The mean nearest-neighbour distance of PbSbAsO6 (P312) is to be brought to 1.948 Å, within 0.002 Å, by adjusting the biaxial strain in the (0001) plane. Each run is a PBEsol calculation in GPAW. Runs can be performed only at -2.4, -1.2, 0, +1.2 and +2.4 %.

Starting at +2.4 %, one obtains 1.976 Å.

The value so far is too high. Since stretching a crystal usually moves its atoms apart, the next setting is +1.2 %, which gives 1.967 Å.

A straight line through the last two runs reaches the target at about −1.3 %. The nearest available setting, −1.2 %, gives 1.949 Å.

This falls within the tolerance of the target, so the search ends.